### Target band gap among crystals of space group C2 that contain oxygen

We want to find, among 9 crystals of space group C2 that contain oxygen, one with a band gap of 2.5 eV, give or take 0.1 eV. Candidates are calculated one after another with PBE in ABINIT. Earlier calculations give the following formation energies for the candidates.

```
candidate      formation energy (eV/atom)
SiCO4                              -1.867
SnSiO4                             -1.989
Ti2GeO6                            -2.530
Li2TaNbO6                          -2.593
SnCO4                              -1.211
GeCO4                              -1.290
Na2AlGaSi4O12                      -2.562
Zr2GeO6                            -2.642
Li4Hf2WMoO12                       -2.480
```

Previous results for crystals of space group C2 that contain oxygen point to a trend: a higher formation energy mostly comes with a smaller band gap. The search follows this trend. A first calculation, for Li2TaNbO6, yields a band gap of 3.8 eV. The result is too high. Choosing a higher formation energy, we take SiCO4, whose formation energy is -1.867 eV/atom, and get 4.7 eV. For SiCO4, the result moves away from the target, which the rule of thumb did not lead us to expect. Other factors besides the formation energy must play a part, so the search goes on. Since the value is too high, a crystal with a higher formation energy comes next. That is SnCO4, at -1.211 eV/atom, and it yields 2.2 eV. The last two results, taken on a straight line, reach the target at a formation energy of approximately -1.290 eV/atom. The candidate closest to this value is GeCO4 (-1.290 eV/atom), for which the result is 2.5 eV. The result meets the target of 2.5 eV, so this is the crystal we wanted.